At which share of Te replaced by S does the volume per atom of PdTe2 (Pa-3) come to 23.95 Å³, within 0.30 Å³? I answered this with calculations using PBE in VASP. Only 0, 12.5, 62.5, 87.5 and 100 % can be used as settings.

Starting at 0 %, I obtain 24.91 Å³. First run: an extreme setting, and the value is too high. There is nothing further out in that direction, so the search moves the other way. 12.5 % gives 24.15 Å³. This falls within the tolerance, which ends the search after two runs.